For AlGaIn2N4 (Pm), which biaxial strain in the (010) plane gives a volume per atom of 13.574 Å³, within 0.030 Å³? I find out by running MACE-MPA-0 calculations in MACE. For this exercise, runs are possible at 0, +1, +2 and +3 % only.

At 0 %, the first result is 13.382 Å³. The current result is too low. I use the fact that stretching a crystal usually gives it more volume to choose the side, and run +2 %. The result is 13.757 Å³. Drawing a straight line through the last two results, I expect the target near +1.0 %. I run the closest available setting, +1 %, and get 13.564 Å³. This is within the tolerance of the target, so I stop here after three runs.